Searching among crystals of space group P3m1 that contain arsenic for a crystal with a chosen bulk modulus

The aim is to find which of 10 crystals of space group P3m1 that contain arsenic has a bulk modulus of 63.52 GPa, within 3.00 GPa, calculating one candidate at a time with PBEsol in VASP. Earlier calculations already provide mean nearest-neighbour distance for all candidates, summarised in this table.

```
candidate    mean nearest-neighbour distance (Å)
Al4Sb2AsP                                 2.5026
BaInAuAs2                                 2.7715
AlGa2AsP2                                 2.3727
Al4Sb3As                                  2.5892
Al3Ga3AsN5                                1.9618
Ga5InAs6                                  2.4703
Al2GaAs3                                  2.4563
InBAsN                                    1.8407
AlIn5As3N3                                2.2940
AlIn5Sb3As3                               2.6616
```

For crystals of space group P3m1 that contain arsenic, earlier results indicate that bulk modulus mostly falls where mean nearest-neighbour distance is larger. The search uses this to pick candidates.

1. A first calculation on Al3Ga3AsN5 yields 146.31 GPa.
2. Since the result is above the target, BaInAuAs2 is chosen next for its larger mean nearest-neighbour distance of 2.7715 Å. Its result is 52.56 GPa.
3. From the last two results, a straight line points to a mean nearest-neighbour distance of about 2.6768 Å. Closest to that is AlIn5Sb3As3, with 2.6616 Å, which gives 49.61 GPa.
4. The result for AlIn5Sb3As3 moved away from the target, against the rule of thumb, so mean nearest-neighbour distance is not all that counts. The search goes on. Since the result is too low, Al4Sb2AsP is chosen next for its smaller mean nearest-neighbour distance of 2.5026 Å, and it gives 63.28 GPa.

Being within the tolerance, this crystal concludes the search.